Finding the biaxial strain in the (100) plane that gives Ta2O5 (Pmmn) a target in-plane stress

This workflow looks for the biaxial strain in the (100) plane that brings the in-plane stress of Ta2O5 (Pmmn) to −2.485 GPa, with a tolerance of 0.600 GPa. The calculations use r2SCAN in the unnamed plane-wave code. Calculations are possible at -1.6, -0.8, +0.8 and +1.6 %. Settings in between these values are not covered.

The first run, at +0.8 %, gives 2.900 GPa. The next setting follows from the fact that more stretching needs more tensile stress. Since the value so far is too high, the run is made at −1.6 %, and the result is −7.134 GPa.

A linear estimate from the last two results places the target near −0.49 %. The next run is therefore at −0.8 %, the closest setting available, and it gives −2.767 GPa. The run at −0.8 % gives −2.767 GPa, which meets the target of −2.485 GPa. The search took three runs.